**Finding the strain along [11-20] under uniaxial stress at which MgZnGe2O6 (R3) reaches a target band gap**

At which strain along [11-20] under uniaxial stress does the band gap of MgZnGe2O6 (R3) come to 3.055 eV, within 0.004 eV? This was determined from PBE calculations in VASP 6.6.1. For the geometries, we relied on an earlier relaxation with PBEsol. Within this study, runs can be made at -2.4, -1.6, -0.8 and 0 % and at no other setting.

At 0 %, the initial calculation yields 2.969 eV.

-0.8 % was tried next, because the first run, made at the end of the range of settings, gave a value that was too low and left candidates on one side only. It gave 3.003 eV.

Moving further in the same direction, to -1.6 %, yields 3.032 eV.

The linear estimate from the last two runs is about -2.23 %. Choosing the nearest setting, -2.4 %, gives 3.054 eV.

The result agrees with the target of 3.055 eV within the tolerance, so the search stopped here.